Our task is to find, among 12 crystals of space group Cm, a crystal with a minimum optical phonon frequency of 99.04 cm⁻¹, within 4.00 cm⁻¹. Each candidate is calculated in turn with PET-OMat-S, using UPET.

Earlier calculations provide the bulk modulus for each of the candidates, and we collect these values in the table that follows.

| candidate | bulk modulus (GPa) |
|---|---|
| In4SbP3 | 50 |
| Ti2FeSeS3 | 61 |
| ZrTi2Nb2N5 | 262 |
| Si3Pb2C5 | 149 |
| Al2Ga2SbAs3 | 58 |
| YScGaN3 | 135 |
| Zn4Pb4SeS7 | 43 |
| B3SbAsP | 123 |
| TaMo5N6 | 351 |
| HfTiSi3Ge | 122 |
| Al3Ga2Sb2As3 | 56 |
| ZrTi2V2N5 | 246 |

For crystals of space group Cm, earlier results suggest that the bulk modulus and the minimum optical phonon frequency tend to rise together: a higher bulk modulus mostly comes with a higher minimum optical phonon frequency. This helps us choose among the candidates. For the first candidate, In4SbP3, the minimum optical phonon frequency comes to 38.99 cm⁻¹. To raise the result, a candidate with a higher bulk modulus is selected: ZrTi2V2N5 (246 GPa), giving 76.23 cm⁻¹. As the last result is too low, we pick TaMo5N6, whose bulk modulus of 351 GPa is higher, and find 99.36 cm⁻¹. Since this is within the tolerance of the target, this crystal is the one we were looking for.